Which of these 15 crystals of space group R3 has a band gap of 3.190 eV, give or take 0.100 eV? We work through them one by one with WC runs in Quantum ESPRESSO. The crystal structures were relaxed beforehand with PBE.

For guidance, the mean atomic mass of each candidate, already known:

| candidate | mean atomic mass (u) |
|---|---|
| Co3NiSi4 | 43.5 |
| NaLiNb2O6 | 31.2 |
| LuGa3O6 | 48.0 |
| Li2TaSbO6 | 41.3 |
| Co3PdSi4 | 49.4 |
| YScAlBiO6 | 46.6 |
| MgTi2GeO6 | 28.9 |
| ScBi3O6 | 76.8 |
| TaV2MoO6 | 47.5 |
| ScIn3O6 | 48.5 |
| Co3IrSi4 | 60.2 |
| Co3PtSi4 | 60.5 |
| ScAlGaBiO6 | 44.7 |
| AlGa3O6 | 33.2 |
| Al4Ni3Pt | 59.9 |

The choice is guided by earlier results for crystals of space group R3, where a higher mean atomic mass mostly came with a smaller band gap. The first run is ScBi3O6, giving 2.266 eV. Below target. Next is Co3PtSi4, with a lower mean atomic mass (60.5 u). Result: 0.000 eV. The result for Co3PtSi4 goes against the guide, so there is more at play than mean atomic mass. We keep going. Since the result is too low, the next candidate has a lower mean atomic mass. This is NaLiNb2O6, with 31.2 u. Its result: 3.217 eV. This one fits 3.190 eV within the tolerance, so the search ends here after three runs.